For Si2Ge (C2/m), we search for the strain along [100] under uniaxial stress at which the band gap equals 0.442 eV within 0.020 eV. All runs use optB86b-vdW in VASP 6.6.1. The set of possible settings consists of 0, +1.2, +2.4 and +3.6 % and nothing in between.

We start at 0 % and obtain 0.544 eV. The run at the extreme setting returns a value above the target. This leaves settings on one side only, and the next candidate there is +1.2 %. It yields 0.479 eV. A linear estimate puts the target at about +1.9 %. The closest available setting is +2.4 %, which yields 0.398 eV. The search ends without a match. Settings +1.2 % and +2.4 % lie next to each other and enclose the target 0.442 eV, yet both miss the tolerance. We report +1.2 % as the closest, at 0.479 eV, and estimate by linear interpolation that the target corresponds to about +1.7 %.